### Crystals that contain aluminium: selection by Young's modulus

This search covers 13 crystals that contain aluminium. The target is a Young's modulus of 43.96 GPa, within 7.00 GPa, calculated with PET-OMAD-S in UPET 0.3.1 for one candidate at a time. The formation energy of every candidate is known from previous calculations and is tabulated as follows.

```
candidate    structure  formation energy (eV/atom)
ScAlAu2        Heusler                      −0.734
Al2BAsP2         I-4m2                      −0.236
YAl2GaN4         P-42m                      −1.125
TiAl3N4          Pm-3m                      −1.400
AlGaIn4N6         P3m1                      −0.282
Al5Mo           P6_322                      −0.228
Zr4AlGe          P-6m2                      −0.518
Al2In2SbAs3       Fmm2                      −0.238
ZnAl4As4S          R3m                      −0.503
AlMoN2            P3m1                      −0.788
AlIn2Sb2N        I-4m2                       0.138
Al2In3Sb3N2       Imm2                      −0.009
Al2In2Sb3P        P3m1                      −0.120
```

The choice is guided by earlier results for crystals that contain aluminium: in these, a higher formation energy mostly accompanies a lower Young's modulus.

The first candidate is Zr4AlGe, whose Young's modulus comes out as 141.61 GPa. This is too high, so a crystal with a higher formation energy is taken next: Al2In2Sb3P, whose formation energy is −0.120 eV/atom. It gives 64.13 GPa. A linear estimate places the target at a formation energy of about −0.016 eV/atom. Among the remaining candidates, Al2In3Sb3N2 is nearest with −0.009 eV/atom, and its result is 47.10 GPa. This matches the target of 43.96 GPa within the tolerance, so the search is complete.